This section finds the biaxial strain in the (0001) plane that gives NbMoSeS3 (P3m1) a volume per atom of 18.90 Å³. The tolerance is 0.06 Å³. PBE+D3(BJ) calculations in VASP are used. The choice of setting is limited to 0, +1.2, +2.4 and +3.6 %.

At 0 %, the first run gives 18.55 Å³. The current result is too low. It is known that stretching a crystal usually gives it more volume. This points to +2.4 %, which gives 19.31 Å³. From a straight line through the last two points, the target lies at about +1.1 %. The run at +1.2 % gives 18.93 Å³. This lies within the tolerance. The search stops here, after three runs.

Runs, in the order they were made:

\begin{tabular}{lr}
\hline
strain (\%) & volume per atom (Å³) \\
\hline
0 & 18.55 \\
2.4 & 19.31 \\
1.2 & 18.93 \\
\hline
\end{tabular}